# The film height of WMoTe4 (single layer) as a function of the biaxial strain in its plane

This part of the report searches for the biaxial strain in its plane that gives WMoTe4 (single layer) a film height of 4.117 Å, within 0.005 Å, based on calculations with PBEsol in VASP 6.6.1. Only the settings 0, +1, +2 and +4 % were available for the runs.

The first run, at 0 %, gives 4.144 Å.

Run one used an end setting and came out too high. That leaves settings on one side only. Next is +1 %, which gives 4.119 Å. That is within the tolerance, so this run concluded the search.